The target is a mean nearest-neighbour distance of 3.09 Å for Pb2TeSe (Cm), with an accepted deviation of 0.01 Å. The required share of Se replaced by S is found from a series of r2SCAN calculations in VASP 6.6.1. The available settings are limited to 0, 33.3, 66.7 and 100 %, and no runs are possible at other values.

A first calculation at 0 % yields 3.14 Å. The first run was made at the extreme setting of the range, and the value obtained there was too high. Only settings on one side remain, so 33.3 % is run next. It gives 3.09 Å. With this result inside the tolerance, the search is complete after two runs.